# Picking one of the crystals that contain arsenic by its isotopically pure lattice thermal conductivity at 300 K

Among 12 crystals that contain arsenic, we look for an isotopically pure lattice thermal conductivity at 300 K of 41 W/(m K). Anything within 1 W/(m K) will do. The isotopically pure lattice thermal conductivity at 300 K comes from PBEsol calculations in VASP, done for one candidate after another.

Earlier calculations give the Debye temperature of each candidate. They are listed below.

```
candidate	structure	elastic Debye temperature (K)
Ga3As2P	I-4m2	362
Al3SbAsP	P3m1	368
AlGa2Sb2As	Imm2	286
B3SbAsP	P3m1	643
CaAlAsO	P6_3mc	434
NaZnAs	P4/nmm	279
Al3AsP2	Imm2	469
In4AsP3	P-4m2	279
In3SbAsP	P3m1	227
Al2GaAs3	I-4m2	362
Al4AsP3	P3m1	475
Ga3SbAsP	P3m1	311
```

We can use a trend seen in crystals that contain arsenic. Those with a higher Debye temperature mostly have a higher isotopically pure lattice thermal conductivity at 300 K.

1. We begin with B3SbAsP. Its calculated isotopically pure lattice thermal conductivity at 300 K is 181 W/(m K).
2. Too high, so the next pick has a lower Debye temperature. That is AlGa2Sb2As, at 286 K, and it comes out at 23 W/(m K).
3. From a straight line through the last two results, we expect the target near a Debye temperature of 327 K. Among those left, Ga3SbAsP is nearest, with 311 K. There we get 19 W/(m K).
4. The result for Ga3SbAsP moved away from the target. This goes against the rule of thumb. So the Debye temperature is not all that counts. We carry on. With the result below the target, the search moved to Al3SbAsP, whose Debye temperature is higher at 368 K, and obtained 26 W/(m K).
5. Fit a straight line to the last two points. The target falls at a Debye temperature of roughly 490 K. We pick Al4AsP3 (475 K), the nearest one left. We get 42 W/(m K).

This crystal meets the target, 41 W/(m K), and we stop after five runs.